Using r2SCANh in VASP, we calculate the band gap of 15 crystals that contain germanium one at a time until one lies within 0.1 eV of 3.4 eV. All structures had been relaxed beforehand with PBEsol. Each candidate's mean atomic mass is already available. The table lists it.

| candidate | structure | mean atomic mass (u) |
|---|---|---|
| Si6GeSn5 | P31m | 69.56 |
| MgGeSb2 | Pna2_1 | 85.11 |
| Mg2GeO4 | I-42d | 26.46 |
| GeO2 | Fd-3m | 34.88 |
| Zn2GeO4 | I-42d | 38.20 |
| Si2GeSn | Cm | 61.88 |
| SiGe | wurtzite | 50.36 |
| SiGe3 | Pmn2_1 | 61.49 |
| HfGeO4 | P-42_1m | 52.52 |
| Si5Ge3 | P-43m | 44.79 |
| GeSnO4 | Pmn2_1 | 42.56 |
| Si2Ge | P3m1 | 42.93 |
| MgGeAs2 | I-42d | 61.69 |
| GeSnSeS3 | P1 | 61.08 |
| MgGeN2 | I-42d | 31.24 |

Among crystals that contain germanium, a higher mean atomic mass has mostly gone with a smaller band gap in earlier results. The search uses this to choose candidates.

The search begins with Si5Ge3, which gives 1.1 eV. This is too low, so the next candidate has a lower mean atomic mass: Mg2GeO4, with 26.46 u. It gives 4.9 eV. The last two results, joined by a straight line, point to a mean atomic mass near 33.70 u. Running GeO2, whose mean atomic mass of 34.88 u is the nearest among those left, gives 4.2 eV. Drawing a straight line through the last two results gives a mean atomic mass of about 44.50 u for the target. Next, then, is Si2Ge (42.93 u), with 1.2 eV. A straight line through the last two results puts the target at a mean atomic mass of about 37.03 u. Of those left, Zn2GeO4 comes nearest (38.20 u), and it gives 3.5 eV. This is the crystal the search was looking for.